For Ti2Al5Ni (P2), the pressure is sought at which the density comes to 4.24 g/cm³, with a tolerance of 0.02 g/cm³. The runs are LDA calculations performed in SIESTA. Only the settings 0, 4, 8 and 16 GPa are accessible to the calculations.

The initial run is made at 0 GPa and yields 4.11 g/cm³. The current value is too low. It is known that pressure raises the density. The search therefore moves to 8 GPa, which yields 4.36 g/cm³. The straight line through the two most recent results meets the target at roughly 4.2 GPa. At 4 GPa, the nearest setting that can be used, the calculation gives 4.24 g/cm³. With this result inside the tolerance, the search ends.

The following table collects all runs described above, in chronological order.

| pressure (GPa) | density (g/cm³) |
|---|---|
| 0 | 4.11 |
| 8 | 4.36 |
| 4 | 4.24 |